We search 8 crystals that contain mercury for a Young's modulus of 35 GPa within 2 GPa, running SevenNet-0 in SevenNet 0.13.0 on one candidate after another. The following table gives the mean nearest-neighbour distance of the candidates, taken from earlier calculations.

```
candidate,mean nearest-neighbour distance (Å)
Cd10Hg2Te10SeS (P1),2.787
Zn5HgO6 (P3m1),2.021
Be3HgSe2S2 (P3m1),2.199
ZnHg2S3 (P3m1),2.473
HgSnCO (R3m),2.125
Zn4HgS5 (R3m),2.374
Be7HgTe2S6 (P3m1),2.154
La6InHgC2 (P4/mmm),2.832
```

Within crystals that contain mercury, a larger mean nearest-neighbour distance mostly means a lower Young's modulus, as earlier results show. This trend steers the selection.

Starting with Zn4HgS5, we obtain 67 GPa.

The result exceeds the target. We move to a larger mean nearest-neighbour distance and take Cd10Hg2Te10SeS (2.787 Å), which yields 27 GPa.

The result falls short of the target. We move to a smaller mean nearest-neighbour distance and take ZnHg2S3 (2.473 Å), which yields 41 GPa.

After three runs, the search stops with no hit. The rule that guides it points to a mean nearest-neighbour distance from 2.473 Å to 2.787 Å, and the remaining candidates all lie outside that window. ZnHg2S3 comes closest, with 41 GPa.